**A target maximum zone-centre phonon frequency without LO shift among crystals that contain gallium**

The question now is which of 10 crystals that contain gallium has a maximum zone-centre phonon frequency without LO shift of 222 cm⁻¹, to within 10 cm⁻¹. I calculate the maximum zone-centre phonon frequency without LO shift with PET-OMAD-S in UPET 0.3.1, one candidate at a time. Each candidate comes with a known mean atomic mass, given in this table.

| candidate | mean atomic mass (u) |
|---|---|
| Al2Ga2InAs5 (Cm) | 68.3 |
| Al3GaAs3P (R3m) | 50.8 |
| Mg6GaSb (Pmm2) | 42.2 |
| GaN (P4_2/mnm) | 41.9 |
| GaInN2 (R-3m) | 53.1 |
| Al2Ga4Sb3P3 (P3m1) | 65.9 |
| GaIn3Sb3P (Pmm2) | 101.3 |
| AlGa2Sb3 (P3m1) | 88.6 |
| GaIr2As (P-6m2) | 132.3 |
| LaGa3Pt (I4mm) | 108.6 |

For crystals that contain gallium, I know from earlier results that the maximum zone-centre phonon frequency without LO shift mostly falls as the mean atomic mass rises. Where I need a lower maximum zone-centre phonon frequency without LO shift, I pick a candidate whose mean atomic mass is higher.

The first candidate is GaN. It gives 716 cm⁻¹. Too high, then. I move to GaIr2As, whose mean atomic mass is higher at 132.3 u, and get 225 cm⁻¹. With 225 cm⁻¹, GaIr2As meets the target. I needed two runs to get there.